For AlN (wurtzite), we want the biaxial strain in the (10-10) plane that gives a density of 3.298 g/cm³ within 0.005 g/cm³. Calculations with PBE in Quantum ESPRESSO settle this. Keep in mind that runs can be done only at -2.4, -1.6, -0.8 and 0 %.

The search begins with a run at 0 %, which gives 3.189 g/cm³.

Our value is too low. It is known that stretching a crystal usually lowers its density. Following that, we try −0.8 % and obtain 3.225 g/cm³.

A straight line through the two latest results hits the target at about −2.42 %. The closest setting is −2.4 %, with a result of 3.297 g/cm³.

The result lies within the tolerance, and the search is done after three runs.